Searching crystals that contain sulfur for a given minimum direct gap

Candidates: 10 crystals that contain sulfur. Target minimum direct gap: 0.4 eV, within 0.1 eV. Method: r2SCAN+rVV10 in the unnamed plane-wave code, one candidate at a time.

Known values of the volume per atom, from earlier calculations, are as follows:

<table>
<tr><th>candidate</th><th>structure</th><th>volume per atom (Å³)</th></tr>
<tr><td>H5C4SNO4</td><td>P-1</td><td>9.7</td></tr>
<tr><td>Pb2SeS</td><td>P4/mmm</td><td>27.6</td></tr>
<tr><td>ZrS2</td><td>P6_3mc</td><td>23.1</td></tr>
<tr><td>AsH5C4SO4</td><td>P-1</td><td>11.8</td></tr>
<tr><td>GeSnS3</td><td>P2_1/c</td><td>24.4</td></tr>
<tr><td>PH5C4SO4</td><td>P-1</td><td>11.7</td></tr>
<tr><td>PbS</td><td>rock salt</td><td>26.2</td></tr>
<tr><td>PtS2</td><td>P6_3mc</td><td>19.3</td></tr>
<tr><td>SnS2</td><td>P6_3mc</td><td>23.1</td></tr>
<tr><td>CS2</td><td>R-3c</td><td>25.7</td></tr>
</table>

Earlier results for crystals that contain sulfur show a trend. Those with a larger volume per atom mostly have a smaller minimum direct gap. This guides the choice.

1. The search starts with H5C4SNO4. The result is 4.0 eV.
2. The value lies above the target. A candidate with a larger volume per atom is needed. Pb2SeS, at 27.6 Å³, gives 0.4 eV.

The result matches 0.4 eV. This crystal is the answer.